Which of the 16 crystals that contain cerium has a formation energy of −2.86 eV/atom, to within 0.10 eV/atom? The formation energy is calculated for one candidate at a time with SevenNet-0 in SevenNet 0.13.0. Each candidate's mean nearest-neighbour distance has already been calculated. The values are summarised in the table below.

\begin{tabular}{lrr}
\hline
candidate & structure & mean nearest-neighbour distance (Å) \\
\hline
CeCdCuO4 & I4mm & 2.130 \\
SrCeO3 & P3m1 & 2.306 \\
LaCe2O3 & P-3m1 & 2.497 \\
CeGa2 & P6/mmm & 2.736 \\
CeSeO & half-Heusler & 2.718 \\
Ce2InO2 & I4/mmm & 2.569 \\
CeWPb2S6 & P4/mmm & 2.578 \\
Ce2BiO2 & I4/mmm & 2.581 \\
CeNiAs & P6\_3/mmc & 2.609 \\
CeHfO4 & C2/c & 2.090 \\
Ce2AsO2 & I4/mmm & 2.517 \\
Ce2AlRuO6 & P4/mmm & 2.050 \\
K3CeF6 & Fm-3m & 2.536 \\
CeNi2Ge2 & I4/mmm & 2.538 \\
Ce2ZrO6 & P-3m1 & 2.274 \\
CeGa2PbO6 & R32 & 2.073 \\
\hline
\end{tabular}

The search draws on a trend seen in earlier results for crystals that contain cerium, where a larger mean nearest-neighbour distance mostly comes with a higher formation energy.

The calculation for CeHfO4, the first candidate, yields a formation energy of −3.51 eV/atom.

Since the value is too low, Ce2ZrO6 is tried next because of its larger mean nearest-neighbour distance of 2.274 Å. Its result is −3.43 eV/atom.

As the value falls short of the target, a crystal with a larger mean nearest-neighbour distance is chosen next. This is LaCe2O3, at 2.497 Å, and the result is −2.90 eV/atom.

With this result inside the tolerance, the crystal sought has been found.